Finding the shear strain between [110] and [001] that gives Si5Ge6Sn (P-4m2) the mean nearest-neighbour distance we want

We run CP2K 2026.2 with PBEsol on Si5Ge6Sn (P-4m2) and change the shear strain between [110] and [001] until the mean nearest-neighbour distance lands on 2.4501 Å, within 0.0006 Å. The settings we can actually compute are 0, +1.12, +2.25 and +3.38 %, and that is the full list.

Running first at +2.25 %, we get 2.4414 Å.

That lands below the target. To see which way to go, we run a second time at +1.12 % and get 2.4457 Å.

If we draw a straight line through the last two points, it reaches the target near 0.0 %. We run the closest available setting, 0 %, and get 2.4501 Å.

We are within the tolerance now, so we can stop. In total it takes three runs.

Let's put every run in one table, in the order we made them.

| strain (%) | mean nearest-neighbour distance (Å) |
|---|---|
| 2.25 | 2.4414 |
| 1.12 | 2.4457 |
| 0 | 2.4501 |